# Finding the pressure that gives NaAuTe4 (P2/c) a chosen mean nearest-neighbour distance

The question is which pressure gives NaAuTe4 (P2/c) a mean nearest-neighbour distance of 2.731 Å, with a tolerance of 0.003 Å. Runs with r2SCAN in VASP 6.6.1 settle it. The setting must come from the list 0, 2, 4 and 8 GPa, as these are the only values at which a run is possible.

We begin at 0 GPa and obtain 2.756 Å.

So far the value is too high. Given that pressure usually brings the atoms closer together, the search turns to 4 GPa, where the calculation yields 2.715 Å.

From a linear estimate through the last two points, the target lies at about 2.4 GPa. At 2 GPa, the closest available setting, the calculation gives 2.732 Å.

This meets the target 2.731 Å within the tolerance and ends the search after three runs.